### Screening crystals of space group P4/mmm for a given longitudinal speed of sound

Here 10 crystals of space group P4/mmm are screened for a longitudinal speed of sound of 7.30 km/s, within 0.20 km/s. The longitudinal speed of sound of each candidate is computed separately with PBEsol in VASP. For all candidates, the mean atomic mass is known in advance. It is listed in the following table.

```
candidate  mean atomic mass (u)
HgPd                     153.50
TiAl6W                    49.20
NbAl3Ni2                  48.54
Zr2CO                     52.61
TiAl                      37.42
Rb2PdBr4                  85.28
HfTiC2                    62.59
NbWMo2                   117.16
TiIr2W                   154.04
RbNaBr2                   67.07
```

Among crystals of space group P4/mmm, a higher mean atomic mass mostly goes with a lower longitudinal speed of sound, as earlier results show. The search uses this to choose the next candidate. The first candidate, NbWMo2, gives 5.91 km/s. Since the result is too low, Rb2PdBr4 is chosen next for its lower mean atomic mass of 85.28 u. It yields 2.24 km/s. The rule of thumb fails for Rb2PdBr4, whose result moved away from the target. The mean atomic mass does not determine everything. A result that is too low calls for a lower mean atomic mass. The candidate TiAl has 37.42 u. It yields 7.44 km/s. This value is within the tolerance. The search thus ends after three runs with this crystal.